Band gap of crystals of space group P-43m that contain germanium: search for a target value

The band gap was to come to 0.411 eV, within 0.030 eV, for one of 9 crystals of space group P-43m that contain germanium. The candidates were calculated singly with r2SCAN in the unnamed code.

Earlier calculations had already given the formation energy of every candidate. These values are listed below.

\begin{tabular}{lr}
\hline
candidate & formation energy (eV/atom) \\
\hline
Zr3TiNi4Ge4 & -0.8195 \\
Si3Ge5 & 0.0113 \\
Ti4Ni3PtGe4 & -0.7919 \\
Ge5C3 & 0.5709 \\
Hf4PdPt3Ge4 & -0.9962 \\
Ge7C & 0.3050 \\
Sc4Au4GeSn3 & -0.8354 \\
Ti4Pd3PtGe4 & -0.7535 \\
Ge3As4 & -0.0111 \\
\hline
\end{tabular}

Earlier results for crystals of space group P-43m that contain germanium showed that those with a higher formation energy mostly had a smaller band gap. This guided the choice of candidates.

For Zr3TiNi4Ge4, the first candidate, the band gap came out as 0.779 eV. The result was too high. Next came Ge3As4, with a higher formation energy of -0.0111 eV/atom, which gave 0.392 eV. This was the crystal that was sought, and the search stopped after two runs.